### Tuning the minimum direct gap of TaNbO5 (I4mm) by pressure

Calculations with PBEsol in CP2K 2026.2 are used to find the pressure at which the minimum direct gap of TaNbO5 (I4mm) comes to 1.32 eV, to within 0.01 eV. Calculations are available only at 0, 2, 4, 6 and 8 GPa.

The first run, at 0 GPa, gives 1.16 eV. A value that is too low at the very edge of the range leaves only one direction open. Accordingly, 2 GPa is tried next, with a result of 1.20 eV. The last two results, joined by a straight line, point to about 8.0 GPa. The nearest available setting is used, at 8 GPa, and gives 1.31 eV. The value is thus close enough to the target of 1.32 eV, and the search concludes.

The following table gives all runs in the order in which they were made.

| pressure (GPa) | minimum direct gap (eV) |
|---|---|
| 0 | 1.16 |
| 2 | 1.20 |
| 8 | 1.31 |